# Determination of the pressure at which TaNbO4 (Cmmm) attains a target mean nearest-neighbour distance

The question addressed was at which pressure the mean nearest-neighbour distance of TaNbO4 (Cmmm) attains 2.014 Å, within 0.001 Å. It was answered by PBE calculations performed with CP2K. For this search, computations are limited to the settings 0, 3, 6 and 9 GPa.

The first run, at 0 GPa, gave 2.023 Å.

So far the result is too high. It is known that pressure usually brings the atoms closer together. Accordingly, 3 GPa is chosen as the next setting, and 2.015 Å is obtained.

This lies within the tolerance, and the search is ended.